This section seeks the pressure that brings the lattice parameter a of WC (WC type) to 2.8798 Å within 0.0020 Å, using a series of PET-MAD-S 1.6 calculations in UPET 0.3.1. The set of settings at which calculations were possible is limited to 0, 4, 8 and 12 GPa.

The search begins at 0 GPa, where the value obtained is 2.9194 Å.

At this stage the result is too high. It is known that pressure usually shortens the lattice parameters, and the search therefore moves to 8 GPa. This setting gives 2.8931 Å.

A straight line through the preceding two runs meets the target at approximately 12.0 GPa. Since 12 GPa is the nearest setting available, the calculation is made there, giving 2.8805 Å.

The result is therefore within the tolerance, and the search concludes.

The runs described above are collected in the following table, in the order in which they were carried out.

| pressure (GPa) | a (Å) |
|---|---|
| 0 | 2.9194 |
| 8 | 2.8931 |
| 12 | 2.8805 |